The strain along [001] under uniaxial stress at which the volume per atom of TaRuPb2O6 (P4/mmm) reaches 12.82 Å³, within 0.01 Å³, is sought. It is determined by calculations with PBEsol in VASP 6.6.1. Only the settings -1, 0, +1 and +2 % can be used for runs.

The search is begun at 0 %, where 12.75 Å³ is found. A value that is too low has been obtained up to this point. Given that stretching a crystal usually gives it more volume, the next run is made at +2 %. The result is 12.90 Å³. A straight line through the last two runs reaches the target at about +0.9 %. The nearest available setting, +1 %, gives 12.82 Å³. The target of 12.82 Å³ is thus reached within the tolerance, and the search ends here.